Among 9 crystals of space group I4/m, we looked for a crystal whose mean nearest-neighbour distance came to 2.73 Å, to within 0.03 Å, running MACE-MPA-0 in MACE for one candidate at a time.

This was the mean atomic mass we already knew for each candidate:

```
candidate,mean atomic mass (u)
Ga2Te5,111
La2SnPbO6,70
Sr2HfTiO6,50
NiRu4Si10,50
Ca2TaBiO6,57
Mg4CuO5,24
Ca2VBiO6,44
Zr5Te4,107
Ca2NbBiO6,48
```

We relied on a trend from earlier results for crystals of space group I4/m: a higher mean atomic mass mostly came with a larger mean nearest-neighbour distance. The first candidate was La2SnPbO6, and its mean nearest-neighbour distance came out as 2.18 Å. That was too low, so the next crystal had a higher mean atomic mass. It was Ga2Te5, with 111 u, and it gave 2.74 Å. This was the crystal we wanted, so we stopped there.